This section searches for the share of Al replaced by In that brings the mean nearest-neighbour distance of Al4Sb3As (P-43m) to 2.564 Å, to within 0.008 Å, using PBEsol calculations in GPAW 26.7.0. Runs are possible at 0, 25, 50, 75 and 100 %, and not at any setting in between.

A first run is made at 75 %. It gives 2.633 Å. This lies above the target. To see which way the value moves, a second run is made at 50 %, which gives 2.611 Å. That step was in the right direction but too small, and the next run is at 25 %. It yields 2.586 Å. A linear estimate from the last two results places the target near 3 %, so the next run is at 0 %, the closest setting. It gives 2.564 Å. This meets the target of 2.564 Å within the tolerance, and no further runs are needed.

The runs described so far are gathered below, listed in the order in which they were performed.

```
share replaced (%)	mean nearest-neighbour distance (Å)
75	2.633
50	2.611
25	2.586
0	2.564
```